### Finding the strain along [010] under uniaxial stress at which LiSiNO (Pca2_1) reaches a set effective hole mass

Task: set the strain along [010] under uniaxial stress so that the effective hole mass of LiSiNO (Pca2_1) is 2.136 mₑ, within 0.007 mₑ. Method: r2SCAN+D3(BJ)-ATM. Program: the unnamed code. The available settings are -3.6, -2.4, -1.2 and 0 %. No other setting can be run.

The search starts at 0 %. The result is 2.103 mₑ. The value from the first run is too low. That run used an extreme setting, so only one direction is left. We take -2.4 % next. The result is 2.176 mₑ. A straight line through the last two runs reaches the target at about -1.1 %. The nearest available setting is -1.2 %. It gives 2.132 mₑ. The result is close enough to the target. No further run is needed.